Calculations at the PBE0@PBE level in GPAW 26.7.0 are used here to find, one by one, which of 14 crystals that contain phosphorus has a band gap of 1.8 eV, within 0.2 eV. The crystal structures used here had been relaxed beforehand with PBEsol. For all candidates the mean atomic mass is known in advance, as the table shows.

| candidate | structure | mean atomic mass (u) |
|---|---|---|
| LiCdPO4 | Pnma | 30.62 |
| Li5PS4Cl2 | Amm2 | 22.07 |
| AlP | wurtzite | 28.98 |
| Al2AsP | P3m1 | 39.96 |
| Mg3P2 | P-3m1 | 26.97 |
| LiZnPS4 | I-4 | 33.08 |
| LuPO4 | I4_1/amd | 44.99 |
| YGaP2 | P3m1 | 55.14 |
| GaInAsP | Cm | 72.61 |
| AlP | zinc blende | 28.98 |
| Al5GaP6 | Cm | 32.54 |
| Al2SbP | P-4m2 | 51.67 |
| Ga3AsP2 | Cc | 57.67 |
| AlGa3As3P | R3m | 61.49 |

Guiding the choice is a rule from earlier results for crystals that contain phosphorus: as mean atomic mass rises, band gap mostly falls.

A first calculation on AlGa3As3P yields 2.5 eV. Since the result is too high, GaInAsP is chosen next for its higher mean atomic mass of 72.61 u, and it gives 1.8 eV. Here the result is within the tolerance around the target 1.8 eV, so this is the crystal sought.